Among 11 crystals of space group R3m, the one with an effective hole mass of 0.280 mₑ, within 0.030 mₑ, was sought. The effective hole mass was calculated for one candidate at a time with r2SCAN in VASP.

The candidates are listed below together with their band gap, as determined in earlier calculations.

```
candidate   band gap (eV)
NaYBr2Cl2            4.33
Cd5Te3Se2            0.66
Ge4SnTe2S3           0.48
Al3B2As3P2           0.78
Cs2SnI3Br3           0.95
MgHg2PbTe4           0.47
MgHgS2               1.13
HfTiPb2O6            2.94
Ga5B2N7              2.86
InBN2                1.18
AlGa3Sb3P            0.34
```

Among crystals of space group R3m, a larger band gap has been found in earlier results to go mostly with a larger effective hole mass, and the choice of candidates was guided accordingly.

The search was begun with Cs2SnI3Br3, for which 0.862 mₑ was obtained. A crystal with a smaller band gap was needed after this high value, and AlGa3Sb3P, at 0.34 eV, was calculated, giving 0.128 mₑ. A straight line through the last two results indicates a band gap near 0.47 eV. Among those left, MgHg2PbTe4 (0.47 eV) is nearest and gave 0.205 mₑ. As the value fell short of the target, Al3B2As3P2, whose band gap is larger at 0.78 eV, was calculated next and gave 0.297 mₑ. With this, the sought crystal was found after four runs in total.